To find which of 10 crystals of space group Fm-3m that contain oxygen has a Debye temperature of 492 K within 9 K, candidates are calculated singly with SevenNet-0 in SevenNet. Earlier calculations provide the volume per atom of all candidates. They are listed here.

\begin{tabular}{lr}
\hline
candidate & volume per atom (Å³) \\
\hline
Ba2TiPbO6 & 14.68 \\
CsRbSb2O6 & 14.20 \\
Ca2TiRuO6 & 11.95 \\
BaSrRu2O6 & 13.04 \\
BaCaSn2O6 & 14.10 \\
Ca6SnPbO2 & 22.96 \\
TiTaPb2O6 & 13.18 \\
CaSb2O6 & 13.60 \\
Sr2TiMnO6 & 11.81 \\
CaV2O6 & 11.80 \\
\hline
\end{tabular}

Among crystals of space group Fm-3m that contain oxygen, a larger volume per atom has mostly gone with a lower Debye temperature in earlier results. The search uses this to pick the next candidate.

The search starts with Sr2TiMnO6, which gives 571 K.

Since the value is above the target, CaSb2O6 is chosen for its larger volume per atom of 13.60 Å³. Its result is 615 K.

CaSb2O6 goes against the rule of thumb and moves away from the target. Other factors than the volume per atom play a part, and the search goes on. With the value too high, the next candidate is Ba2TiPbO6, with a larger volume per atom (14.68 Å³). It yields 422 K.

A linear estimate from the last two results gives a volume per atom of about 14.29 Å³. Of the remaining candidates, CsRbSb2O6 (14.20 Å³) is closest. It yields 495 K.

The crystal matches the target of 492 K. The search ends after four runs.